The effective electron mass is to be calculated with PBE in VASP 6.6.1, one crystal at a time, until one of 10 crystals that contain tin is found with a value of 0.17 mₑ, within 0.02 mₑ.

The band gap of each candidate is known from earlier calculations and is listed in the table below.

```
candidate     structure  band gap (eV)
SnCO4               I-4          2.603
Ge3SnBi4O14        R-3m          2.412
SnTe2O6            Pa-3          3.171
HfSnS4             Imma          0.347
ZrSnPb2O6         Fm-3m          2.463
Cs2SnI3Br2Cl       Fmm2          0.666
MgZnSnO4         Pmc2_1          1.570
Mg4HfSnO8          P2/m          3.348
CdGe2SnO7            C2          1.686
Ge2SnN4              Pm          0.858
```

A guide for the search comes from earlier results for crystals that contain tin. Within this group, a larger band gap mostly goes with a larger effective electron mass.

The first candidate is SnCO4, with an effective electron mass of 0.60 mₑ.

Since the value is too high, the next crystal should have a smaller band gap. The choice is HfSnS4, at 0.347 eV, and it yields 0.18 mₑ.

That is within the tolerance, so this is the crystal the search was meant to find.